At which strain along [0001] under uniaxial stress does the band gap of AlGaSbAs (R3m) come to 0.89 eV, within 0.01 eV? This is determined here by calculations with LAK, carried out in VASP. Structural relaxation was carried out in advance with PBEsol, and the values were calculated for those structures. Runs can be performed at 0, +0.5, +1 and +1.5 %, and at no settings in between.

The first run, at 0 %, gives 1.02 eV.

The opening run sat at one end of the available settings, and the value it produced was too high. The remaining candidates all lie on one side, so +1 % comes next. Its result is 0.93 eV.

A straight line through the last two runs reaches the target at about +1.44 %. The nearest available setting is +1.5 %, which gives 0.88 eV.

That value is close enough to the target of 0.89 eV, and no further runs are needed.